Finding the thickness of a film with (10-10) faces at which Li5Mg (P-62m) reaches a target mean nearest-neighbour distance

At which thickness of a film with (10-10) faces does the mean nearest-neighbour distance of Li5Mg (P-62m) reach 3.0071 Å, within 0.0010 Å? We answer this with PBEsol calculations in GPAW 26.7.0. We can only run the calculation at 4.6, 9.1, 13.7 and 18.3 Å. No other settings are available.

At 13.7 Å, the first run gives 3.0023 Å.

This is too low. One run does not show which way to go, so we try 9.1 Å. It gives 2.9945 Å.

We moved the wrong way. At 18.3 Å, on the other side, we get 3.0069 Å.

That is within the tolerance, so the search stops here.